We look for the pressure at which NbN (rock salt) has a Fermi velocity of 8.31 ×10⁵ m/s. A result within 0.01 ×10⁵ m/s of this counts as a match. All runs use PBE in GPAW. To answer this, we work with a short list of settings: 0, 1.5, 3 and 4.5 GPa. No other settings can be used for the runs.

Our first calculation is at 0 GPa, and the result is 8.18 ×10⁵ m/s. A value that is too low at an extreme setting narrows the search a good deal: only the settings on one side are left. Following this, we move on to 3 GPa. The calculation gives 8.27 ×10⁵ m/s. The last two runs define a straight line, and that line reaches the target near 4.3 GPa. The closest setting on offer is 4.5 GPa. It gives 8.31 ×10⁵ m/s. Because this is within the tolerance, the search is finished after three runs.